This search looks for the thickness of a hydrogen-capped film with (11-20) faces that gives SiGe (R-3m) an electron affinity of 3.500 eV, within 0.030 eV. All runs use PBE in Quantum ESPRESSO. Calculations can be done for 4, 6, 7.9 and 9.9 Å and for no other settings.

Starting point: 9.9 Å. Result: 3.624 eV.

An extreme setting was used for the first run. The value it gave was too high. The search can only move one way from there. 6 Å came next. It gave 3.333 eV.

Bracketed by 6 Å and 9.9 Å. Next setting: 7.9 Å, in between. Value: 3.502 eV.

This lies within the tolerance. The search ends.